For BN (P-6m2), we look for the share of B replaced by Al at which the volume per atom comes to 12.6 Å³, allowing a deviation of 0.1 Å³. Each run uses rVV10 in the unnamed plane-wave code. Calculations are available only at the following settings: 0, 16.7, 66.7, 83.3 and 100 %.

To start, we try 66.7 %, which gives 11.7 Å³. The value is too low, but one result does not show the direction. A second run at 83.3 % gives 12.6 Å³. This is within the tolerance, so the search ends.